At what biaxial strain in the (100) plane does V2Zn3O8 (Cmce) have a density of 4.889 g/cm³, within 0.006 g/cm³? Calculations with r2SCAN in VASP answer this. The data cover the settings 0, +0.8, +1.6 and +2.4 % and no others.

A first calculation at +1.6 % returns 4.809 g/cm³. It is known that stretching a crystal usually lowers its density. With the current value too low, the next run uses 0 % and yields 4.889 g/cm³. That result meets the target of 4.889 g/cm³ within the tolerance, so no further runs are needed.